# Search among films that contain lanthanum for a wanted ionisation energy

The aim is to identify, among 11 films that contain lanthanum, one with an ionisation energy of 7.2 eV (within 0.1 eV), calculating candidates one after another with PBE in Quantum ESPRESSO. Listed below is the band gap for each candidate, as known from earlier calculations.

| candidate | crystal structure | film | band gap (eV) |
|---|---|---|---|
| La4Se3N2(100) | Pnnm | 14.4 Å | 0.54 |
| La2I3Cl3(0001) | – | 9 Å, I at the surface | 2.33 |
| LaLuO3(010) | P2_1/m | 5.6 Å | 2.46 |
| LaCuO2(11-20) | – | 8 Å, La at the surface | 2.06 |
| LaI3(0001) | P6_3/m | 9.2 Å | 2.15 |
| LaVO4(100) | I4_1/amd | 3.8 Å | 3.41 |
| LaAl2BiO6(100) | I-42m | 8.1 Å | 2.37 |
| LaAsO3(001) | P2_1/m | 6.1 Å | 3.07 |
| Ba2LaNbO6(010) | C2/m | 6.1 Å | 2.23 |
| LaCl3(0001) | – | 9 Å, Cl at the surface | 3.78 |
| LaCuNCl(11-20) | R3m | 8.0 Å | 1.71 |

Earlier results for films that contain lanthanum show that those with a larger band gap mostly have a higher ionisation energy. This trend guided the choice of candidates.

First in line is LaAl2BiO6(100), yielding 6.0 eV.

Since the value is below the target, the next choice is LaAsO3(001), whose band gap is larger at 3.07 eV. The result is 5.0 eV.

This step, to LaAsO3(001), took the result away from the target despite the rule of thumb, and the band gap is therefore not all that matters. Since the value falls short, a candidate with a larger band gap comes next. That is LaCl3(0001) (3.78 eV), which gives 7.2 eV.

Hence this crystal is the one being looked for, and no further candidates need to be examined.